## Al4GaInSb6 (P3m1): adjusting biaxial strain in the (0001) plane to reach a required mean nearest-neighbour distance

The task is to find the biaxial strain in the (0001) plane at which Al4GaInSb6 (P3m1) has a mean nearest-neighbour distance of 2.709 Å, to within 0.001 Å. Calculations with PET-OMat-S, run in UPET, are used for this. For this question, the available settings are -0.8, 0, +0.8 and +1.6 % only.

The first run, at 0 %, gives 2.706 Å. The value so far is too low. Since stretching a crystal usually moves its atoms apart, the next setting is +0.8 %, which gives 2.709 Å. This is within the tolerance, so the search ends.